At which pressure does the lattice parameter a of CdSe (zinc blende) come to 5.99 Å, within 0.01 Å? This is determined with PBEsol in Quantum ESPRESSO. Computations were restricted to 0, 1.5, 3 and 4.5 GPa.

The first run, at 0 GPa, gives 6.09 Å. As pressure usually shortens the lattice parameters and the result so far is too high, the search moves to 3 GPa, giving 5.99 Å. This is within tolerance of the target, and the search ends.